Elastic constant C13 screening of crystals of space group P4/mmm that contain ruthenium

Among 11 crystals of space group P4/mmm that contain ruthenium, we look for one whose elastic constant C13 equals 221.47 GPa within 5.00 GPa. MACE 0.3.16 calculates the elastic constant C13 at the MACE-MPA-0 level for one candidate at a time. The table below lists the formation energy of each candidate from earlier calculations.

```
candidate,formation energy (eV/atom)
NbCoRu2,-0.1059
Ba2RuSnO6,-2.0613
TaNbRu2,-0.2766
Ba2TiRuO6,-2.5464
AlRuBi2O6,-1.5149
Co2PdRuSi8,-0.3716
Ba2HfRuO6,-2.6958
Sr3Ti2RuO9,-2.8337
Ti2Al5Ru,-0.3760
Ba2ZrRuO6,-2.6201
TaCoRu2,-0.1851
```

Earlier results for crystals of space group P4/mmm that contain ruthenium show that a higher formation energy mostly goes with a higher elastic constant C13. This guides the choice of the next candidate. Starting with Ba2RuSnO6, we obtain 95.11 GPa. Below target. Next comes NbCoRu2, with a higher formation energy (−0.1059 eV/atom), and the result is 218.93 GPa. This crystal fits the target of 221.47 GPa, and the search stops here.